The question here is at which share of Te replaced by S the lattice parameter c of SiSbTe3 (R-3) reaches 20.03 Å, within 0.09 Å. We answer it with rev-vdW-DF2 calculations in VASP. Only the following settings are available for runs: 0, 33.3, 50, 83.3 and 100 %.

At 33.3 %, the first calculation comes out at 21.21 Å.

This is too high. To find out which way the value moves, we make a second run at 0 % and get 21.27 Å.

That moved away from the target. We go the other way, to 50 %, and get 21.10 Å.

The last step went the right way but not far enough, so we go further, to 100 %. It gives 19.45 Å.

The last two results, joined by a straight line, point to about 82 %. Running at the nearest available setting, 83.3 %, gives 20.04 Å.

Since the value is within the tolerance, the workflow stops at this point.